The aim is to determine at which pressure the change in volume per atom of NiAuSe2 (Amm2) reaches -4.1 %, within 0.3 %. This is addressed with calculations at the PBEsol level in VASP 6.6.1. Calculations are available only at 1.5, 3, 4.5 and 6 GPa.

Starting at 6 GPa, the calculation gives -7.9 %.

A value that is too low at the very edge of the range leaves only one direction open. Accordingly, 4.5 GPa is tried next, with a result of -6.0 %.

The last two results, joined by a straight line, point to about 3.0 GPa. The nearest available setting is used, at 3 GPa, and gives -4.1 %.

This satisfies the tolerance. The search therefore ends, having required three runs in total.